Target density of ZnTe (zinc blende) reached through the biaxial strain in the (001) plane

The aim is a density of 5.62 g/cm³ for ZnTe (zinc blende), within 0.01 g/cm³. The biaxial strain in the (001) plane required is searched for with PBEsol in Quantum ESPRESSO 7.5. Calculations are available for -1.5, 0, +1.5 and +3 % only.

The first calculation, at +1.5 %, results in 5.68 g/cm³.

The result is too high, and stretching a crystal usually lowers its density. The next setting is therefore +3 %, for which 5.62 g/cm³ is obtained.

This is within the tolerance, and the search is ended.